### Searching crystals that contain lead for a target mean nearest-neighbour distance

The mean nearest-neighbour distance should be 2.152 Å, within 0.040 Å. Candidates: 10 crystals that contain lead, calculated in turn with MACE-MPA-0 in MACE 0.3.16. Already available for all candidates is the mean atomic mass:

| candidate | structure | mean atomic mass (u) |
|---|---|---|
| ZrSnPb2O6 | R3m | 72 |
| Cs3RbPb4Br12 | Pm | 114 |
| Si10GePb | Cm | 47 |
| Pb4Bi2O9 | P-3m1 | 93 |
| CoPbSO | Cmcm | 79 |
| Sr2HfPbO6 | Pmm2 | 66 |
| LaAlSnPbO6 | F-43m | 59 |
| Ba3LaPb2 | Immm | 161 |
| ZnHgPb6Se8 | P2/m | 134 |
| MgSnPbS3 | P3m1 | 74 |

Among crystals that contain lead, a higher mean atomic mass has mostly gone with a larger mean nearest-neighbour distance in earlier results. The search uses this to pick candidates.

The search starts at LaAlSnPbO6, which gives a mean nearest-neighbour distance of 2.105 Å. Below target. Next is Sr2HfPbO6, with a higher mean atomic mass of 66 u: 2.180 Å. That is within the tolerance around the target of 2.152 Å, so this crystal is the answer. The search took two runs.